We wish to identify which of 11 crystals of three elements comes within 0.08 eV/atom of a formation energy of −1.99 eV/atom. Each candidate is calculated separately in the unnamed plane-wave code with HSE06.

The following table lists the known mean atomic mass of each crystal.

```
candidate	structure	mean atomic mass (u)
Cu3AsS4	P-43m	49
ZrNbC2	P-3m1	52
CdWS4	I4_1/a	71
In7Au4Sb	P-43m	143
Mg5SeS4	C2/m	33
Ta4NbMo	C2/m	152
Pd3Rh5W	Imm2	113
HfTi2Te3	P-62c	110
ZrTiO4	Pc	34
VSnO4	Pmn2_1	39
Nb2VNi	Ama2	74
```

To choose among the candidates, we can draw on earlier results for crystals of three elements. In these, crystals with a higher mean atomic mass mostly have a higher formation energy.

Our starting candidate is Pd3Rh5W, whose formation energy is found to be −0.12 eV/atom.

The result lies above the target. We therefore turn to ZrTiO4, which has a lower mean atomic mass of 34 u, and obtain −3.38 eV/atom.

A linear estimate from the last two results suggests a mean atomic mass of roughly 68 u. Among those left, CdWS4 is the nearest, at 71 u. Its result is −0.44 eV/atom.

Assuming a straight line through the two most recent points, the target should correspond to a mean atomic mass of about 51 u. We therefore calculate ZrNbC2, whose mean atomic mass of 52 u is closest, and obtain −0.85 eV/atom.

Since the value is too high, the next candidate should have a lower mean atomic mass. We take VSnO4 (39 u) and find −2.02 eV/atom.

With this result we have found the crystal we were looking for, and no further candidates need to be examined.